Search over biaxial strain in the (010) plane for a target in-plane stress of Zr3Hf3Ti2O16 (C2)

Using SevenNet 0.13.0 with SevenNet-l3i5, I looked for the biaxial strain in the (010) plane at which the in-plane stress of Zr3Hf3Ti2O16 (C2) came to 2.5 GPa, allowing a deviation of 0.3 GPa. Runs were possible at -1, -0.5, +0.5 and +1 % and at no other settings.

The first run, at +0.5 %, gave 1.4 GPa. Since more stretching needs more tensile stress and the current value was too low, the next run went to +1 %. That run gave 2.5 GPa. That met the target: at +1 % the value was 2.5 GPa, against 2.5 GPa, after two runs in total.